## Finding a crystal with a chosen band gap among crystals that contain lead

Using HSE06@PBE calculations in GPAW, one crystal at a time, we look among 10 crystals that contain lead for a band gap of 3.405 eV, within 0.090 eV. The calculations were done on structures relaxed beforehand with a separate method, PBE.

Each candidate is listed below together with its mean atomic mass, which is known beforehand.

```json
[
  {"candidate": "HgPbS2", "structure": "R3m", "mean atomic mass (u)": 118.0},
  {"candidate": "SnPbTeS", "structure": "R3m", "mean atomic mass (u)": 121.4},
  {"candidate": "BaSn3Pb2O9", "structure": "P4/mmm", "mean atomic mass (u)": 70.1},
  {"candidate": "SnPbB12", "structure": "P4/mmm", "mean atomic mass (u)": 32.5},
  {"candidate": "K2SnPbCl6", "structure": "P4/mmm", "mean atomic mass (u)": 61.7},
  {"candidate": "ZnPb2SeS2", "structure": "P3m1", "mean atomic mass (u)": 103.8},
  {"candidate": "NbPb2SbO6", "structure": "Amm2", "mean atomic mass (u)": 72.5},
  {"candidate": "ZrSnPb2O6", "structure": "I4mm", "mean atomic mass (u)": 72.0},
  {"candidate": "ZnHgPb6S8", "structure": "P2/m", "mean atomic mass (u)": 110.4},
  {"candidate": "NbInPb2O6", "structure": "Amm2", "mean atomic mass (u)": 71.8}
]
```

For crystals that contain lead, earlier results indicate that mean atomic mass and band gap mostly run against each other. A higher mean atomic mass tends to mean a smaller value of band gap, and we let this steer the search.

The first candidate is NbInPb2O6, and its band gap comes out as 3.918 eV.

The value lies above the target, so the next candidate should have a higher mean atomic mass. We take NbPb2SbO6, with 72.5 u, and obtain 2.283 eV.

The value lies below the target, so the next candidate should have a lower mean atomic mass. We take ZrSnPb2O6, with 72.0 u, and obtain 3.428 eV.

This is the crystal we were looking for, and it took three runs to find it.